This section searches 8 crystals of space group I4/mmm that contain oxygen for a volume per atom of 16.662 Å³, with a tolerance of 0.300 Å³. The volume per atom is calculated for each candidate in turn, with MS2 in VASP. Already available for all candidates is the mean atomic mass, listed here:

| candidate | mean atomic mass (u) |
|---|---|
| P2SeO2 | 35 |
| Bi2SeO2 | 106 |
| K2SrSb2O7 | 43 |
| MgZn2O3 | 34 |
| Ta2O5 | 63 |
| K2SrTa2O7 | 53 |
| Nb2O5 | 38 |
| As2SeO2 | 52 |

In earlier results for crystals of space group I4/mmm that contain oxygen, mean atomic mass and volume per atom have mostly risen together, a higher mean atomic mass going with a larger volume per atom. This helps decide which candidate to try.

Starting with Nb2O5, the volume per atom comes out at 18.755 Å³. To bring the value down, a crystal with a lower mean atomic mass is chosen: MgZn2O3, at 34 u. It gives 9.602 Å³. That is too low, so a crystal with a higher mean atomic mass comes next: P2SeO2, whose mean atomic mass is 35 u. It gives 12.384 Å³. The search ended without a match. Judging by the results so far and the rule that guided the search, the wanted crystal should have a mean atomic mass between 35 u and 38 u, but none of the untried candidates falls in that range. The closest result was that of Nb2O5, at 18.755 Å³.